Finding the biaxial strain in the (0001) plane that gives La2O3 (P6/mmm) a chosen static permittivity

Which biaxial strain in the (0001) plane gives La2O3 (P6/mmm) a static permittivity of 20.6, within 0.4? To find out, we calculate the static permittivity with PBEsol in Quantum ESPRESSO at several settings. Only the settings -2, -1, 0, +1 and +2 % are open to calculation, and no values in between can be tried.

At +1 %, the starting point, the result is 21.2.

This is too high, and a single run does not tell us which way to go. A second run at -1 % gives 18.1.

The target lies between the results at -1 % and +1 %, so we try 0 %, which lies between them. It gives 19.4.

No available setting meets the tolerance. The neighbours 0 % and +1 % bracket 20.6, yet both miss it by too much. The best we can offer is +1 %, which gives 21.2. Interpolating linearly between them puts the target at roughly +0.7 %.